**Computational screening of crystals of space group P-3m1 by minimum direct gap**

We seek, among 12 crystals of space group P-3m1, a crystal whose minimum direct gap equals 1.8 eV to within 0.2 eV. Each candidate is computed in turn with mBJ in VASP 6.6.1. Crystal structures were relaxed beforehand with PBEsol.

For every candidate, mean atomic mass is known in advance:

```
candidate,mean atomic mass (u)
CsNaSeO4,43
Cs2SnF6,55
Mg2HgO3,50
KNaSeO4,29
ScIn2N3,53
ScGaCu2O4,38
SnPb2S3,105
Cd2SnS3,73
K2PtC2,59
Cs4PdPtC4,88
BaMg2As2,67
AlInCu2O4,42
```

Guided by earlier results for crystals of space group P-3m1, in which a higher mean atomic mass mostly accompanies a smaller minimum direct gap, the search picks candidates accordingly.

The calculation for Cs2SnF6 comes first and returns 7.9 eV. A higher mean atomic mass is needed, and SnPb2S3 (105 u) is calculated next, returning 0.6 eV. Following a straight line through the last two results points to a mean atomic mass of roughly 97 u. The nearest candidate, Cs4PdPtC4 with 88 u, gives 1.7 eV. With this, the crystal sought is found after three runs.